Target: a lattice parameter c of 16.797 Å for ZrAl3 (I4/mmm), within 0.020 Å. To get there, the pressure is changed and each run is calculated in SIESTA with LDA. Runs can be done only at 0, 2.5, 5 and 7.5 GPa.

Beginning with 2.5 GPa, the value comes out at 16.924 Å. Current value too high. As pressure usually shortens the lattice parameters, 7.5 GPa is the setting to try now. It gives 16.685 Å. On a linear estimate the target lies at about 5.2 GPa. The closest setting that can be run is 5 GPa: 16.800 Å. That is within the tolerance of the target, so the search stops here.